Here we search among 13 crystals that contain nitrogen for a band gap of 4.49 eV. A result within 0.10 eV counts as a match. We calculate the candidates one after another with BLYP in Quantum ESPRESSO 7.5. Before these calculations, the crystal structures had been relaxed with PBE. For each candidate, the mean atomic mass is already available. The table below lists it.

| candidate | structure | mean atomic mass (u) |
|---|---|---|
| Hf3Ti5N8 | Pmmm | 55 |
| TaNbN2 | Imm2 | 75 |
| Zr2HfTiN4 | P4mm | 58 |
| Si2CN4 | Aea2 | 18 |
| Sc3In3B2N8 | P3m1 | 38 |
| Al2GaB3P3N3 | P31m | 24 |
| Y2ScInN4 | I4/mmm | 49 |
| NbVCN | R3m | 42 |
| AlGaInB3P3N3 | P3 | 32 |
| AlGa2BN4 | Cm | 29 |
| ScAlGaN3 | Imm2 | 31 |
| Hf3Ti5N8 | P4mm | 55 |
| TaVN2 | Imm2 | 65 |

When we choose among the candidates, a pattern from earlier results helps. In crystals that contain nitrogen, those with a higher mean atomic mass mostly have a smaller band gap.

Our first choice is Sc3In3B2N8, and the calculation gives 0.46 eV. Since the value is too low, a crystal with a lower mean atomic mass is chosen next. This is Si2CN4, with 18 u, and it gives 4.45 eV. This falls within the tolerance, so the search is complete after two runs, and this crystal is our answer.